Question: at which biaxial strain in the (010) plane does the mean nearest-neighbour distance of TiTaNb2C4 (P2/m) reach 2.2246 Å, within 0.0020 Å? Calculations with r2SCAN in VASP 6.6.1 are used to answer it. The available settings are restricted to -0.8, 0, +0.8 and +1.6 %.

At 0 %, the first calculation yields 2.2103 Å. So far the result is too low. It is known that stretching a crystal usually moves its atoms apart. The next setting is therefore +0.8 %, and it yields 2.2201 Å. The previous step went the right way but fell short. At +1.6 %, further along, the result is 2.2241 Å. This meets the target of 2.2246 Å within the tolerance, and the search is complete after three runs.